The aim was to find which of 12 crystals that contain carbon had a degree of spin polarisation near the Fermi level of 41.4 %, within 3.0 %. The degree of spin polarisation near the Fermi level was calculated for one candidate at a time with PBEsol in the unnamed code.

The mean nearest-neighbour distance of each candidate was known from earlier calculations and is listed below.

| candidate | mean nearest-neighbour distance (Å) |
|---|---|
| Mn4Co4CS (P4/mmm) | 2.051 |
| EuZrC4 (C2/m) | 1.673 |
| Co4Ni4CN (P4/mmm) | 1.986 |
| ErVC2 (R-3m) | 2.176 |
| Fe4Co4CN (P4/mmm) | 1.987 |
| Mg2MnNi4RhC2 (I4/mmm) | 2.057 |
| ErZrC2 (R-3m) | 2.365 |
| Mn4Co4CN (P4/mmm) | 1.998 |
| Mn4Co4CO (P4/mmm) | 2.004 |
| ErNbC2 (R-3m) | 2.279 |
| ErTaC2 (R-3m) | 2.274 |
| TaCrC2 (R-3m) | 2.114 |

For crystals that contain carbon, earlier results indicated that the degree of spin polarisation near the Fermi level is mostly higher where the mean nearest-neighbour distance is larger. This was used to pick candidates.

The search began with ErNbC2, whose degree of spin polarisation near the Fermi level came out as 90.2 %.

The result was above the target, and the next candidate was chosen with a smaller mean nearest-neighbour distance. This was Co4Ni4CN (1.986 Å), which gave 75.5 %.

Since the value was too high, EuZrC4 was calculated next, as its mean nearest-neighbour distance of 1.673 Å was smaller. The result was 41.3 %.

The search ended here, since this crystal was the one being looked for.